The candidates are 11 crystals that contain silver, and the target is a minimum optical phonon frequency of 97 cm⁻¹, within 3 cm⁻¹. Calculations with PET-OMat-S in UPET treat them one at a time.

The following table collects the bulk modulus of each candidate from earlier calculations.

<table>
<tr><th>candidate</th><th>structure</th><th>bulk modulus (GPa)</th></tr>
<tr><td>Ni3Ag4Mo</td><td>R3m</td><td>135.2</td></tr>
<tr><td>Rb3Ag3As2</td><td>R-3m</td><td>18.6</td></tr>
<tr><td>AgW4</td><td>I4/mmm</td><td>214.5</td></tr>
<tr><td>AgAu2Sb</td><td>P-6m2</td><td>84.5</td></tr>
<tr><td>NiCu2Ag</td><td>P4/mmm</td><td>141.9</td></tr>
<tr><td>Zr2CuAgSi4</td><td>P-4m2</td><td>123.7</td></tr>
<tr><td>NaAl2AgTe4</td><td>I-4</td><td>32.6</td></tr>
<tr><td>Zr2NiAg</td><td>P4/mmm</td><td>110.0</td></tr>
<tr><td>SrNiAgAs2</td><td>I-4m2</td><td>69.2</td></tr>
<tr><td>NaAgCl2</td><td>R-3m</td><td>31.9</td></tr>
<tr><td>AgAu3Sn4</td><td>P2/m</td><td>68.9</td></tr>
</table>

Among crystals that contain silver, a higher bulk modulus mostly goes with a higher minimum optical phonon frequency, according to earlier results. The search uses this trend to pick the next candidate.

First, NaAl2AgTe4 is calculated, giving a minimum optical phonon frequency of 28 cm⁻¹. This is too low, so a crystal with a higher bulk modulus is next: NiCu2Ag, with 141.9 GPa. It gives 122 cm⁻¹. From a linear estimate, the target should correspond to a bulk modulus of about 112.8 GPa. Next is Zr2NiAg, whose bulk modulus of 110.0 GPa is nearest to that, giving 95 cm⁻¹. This crystal is the one sought, which ends the search after three runs.